### Which biaxial strain in the (001) plane puts the strain normal to the plane of ZnS (zinc blende) where I want it

I am searching for the biaxial strain in the (001) plane that brings the strain normal to the plane of ZnS (zinc blende) to -3.612 %, within 0.400 %. Each run is a TPSS calculation in VASP. For this, I am restricted to runs at -3, -1.5, +1.5 and +3 %.

I started at -3 % and got 3.619 %. The current value is too high, and a crystal that is stretched in a plane usually gets thinner across it. That points me to -1.5 %, which came out at 1.854 %. A straight line through the last two runs reaches the target at about +3.1 %. The nearest setting available is +3 %, which gives -3.845 %. This one is within tolerance: -3.845 % at +3 %, after three runs.